I want to know at what biaxial strain in the (001) plane the mean nearest-neighbour distance of W3MoO12 (P4) comes to 1.8217 Å, within 0.0005 Å, and I determine this from PBE calculations run in the unnamed plane-wave code. Only the following settings can be run: -3, -2, -1 and 0 %.

The first run, at -1 %, gives 1.8200 Å. The value so far is too low. Since stretching a crystal usually moves its atoms apart, I moved to 0 %, which gave 1.8227 Å. Conclusion: no available setting gives 1.8217 Å within tolerance. The results for -1 % and 0 %, which sit next to each other, fall on either side of it. 0 % comes closest with 1.8227 Å. Interpolating linearly between the two, I expect the target at about -0.4 %.